We want to find the strain along [001] under uniaxial stress at which InH2F (P4/mmm) has a density of 3.79 g/cm³, allowing a tolerance of 0.01 g/cm³. The calculations use r2SCAN in GPAW. The calculations are restricted to the following settings: -1.5, -0.75, 0, +0.75 and +1.5 %.

We begin at 0 %, which yields 3.74 g/cm³. With the value too low, the choice of the next setting follows from the fact that stretching a crystal usually lowers its density. Accordingly, −0.75 % is tried next, and it yields 3.77 g/cm³.

Based on a linear estimate through the last two runs, the target should lie at about −1.25 %. At −1.5 %, the nearest available setting, the result is 3.79 g/cm³. Since this matches the target of 3.79 g/cm³ within the tolerance, no further runs are needed.